Which of 12 crystals that contain lithium has a formation energy of -0.49 eV/atom, within 0.04 eV/atom? We answer this by calculating candidates one by one with PBEsol in the unnamed code. The table below lists the volume per atom of each candidate, taken from earlier calculations.

| candidate | structure | volume per atom (Å³) |
|---|---|---|
| Li2Cu2TeO6 | C2/m | 10.78 |
| LiHf2 | I4/mmm | 20.35 |
| Li3BiS3 | R3c | 19.07 |
| NaLi2Sc3N3Cl3 | Cm | 14.67 |
| Li3PS4 | I-42m | 19.15 |
| LiBiS3 | R-3c | 21.63 |
| LiMn4AlSe8 | F-43m | 20.18 |
| LiCuS | P4_2/mmc | 13.90 |
| Li4InAg2Bi | R3m | 17.96 |
| NaLiCu2Se2 | Immm | 24.97 |
| LiAgBi2O6 | R3 | 13.59 |
| LiAgAuSn | F-43m | 17.54 |

Since earlier results for crystals that contain lithium show that a larger volume per atom mostly goes with a higher formation energy, this trend serves as a guide in the search.

The search opens with Li3BiS3, whose formation energy is -0.98 eV/atom. This is too low, so we turn to a crystal with a larger volume per atom: LiBiS3, with 21.63 Å³. It gives -0.19 eV/atom. From a linear estimate based on the last two candidates, a volume per atom of about 20.66 Å³ should meet the target. The nearest remaining crystal is LiHf2, with 20.35 Å³, and its result is 0.16 eV/atom. Here the rule of thumb fails: LiHf2 lies further from the target, which shows that the volume per atom is not the only factor. Since the result is too high, we move to Li3PS4, whose volume per atom of 19.15 Å³ is smaller. Its result is -0.95 eV/atom. The last two results, taken along a straight line, point to a volume per atom of about 19.65 Å³. Among those left, LiMn4AlSe8 with 20.18 Å³ is nearest, and it gives -0.53 eV/atom. This is the crystal we wanted, and the search ended after five runs.